### Finding the biaxial strain in the (0001) plane at which Cu (hcp) has the desired minimum optical phonon frequency

Calculations with SevenNet-0, run in SevenNet, are used to find the biaxial strain in the (0001) plane that gives Cu (hcp) a minimum optical phonon frequency of 107.11 cm⁻¹ within 0.50 cm⁻¹. The runs are restricted to the settings -1.6, -0.8, 0, +0.8 and +1.6 %. Intermediate values cannot be computed.

At 0 %, the first calculation yields 101.99 cm⁻¹. The result falls short of the target. To find which way to go, a further run is made at +0.8 %, which gives 104.45 cm⁻¹. A linear estimate through the two latest runs gives about +1.67 %. The run at the nearest setting, +1.6 %, yields 107.16 cm⁻¹. Since this is within the tolerance, the search is closed, having taken three runs in total.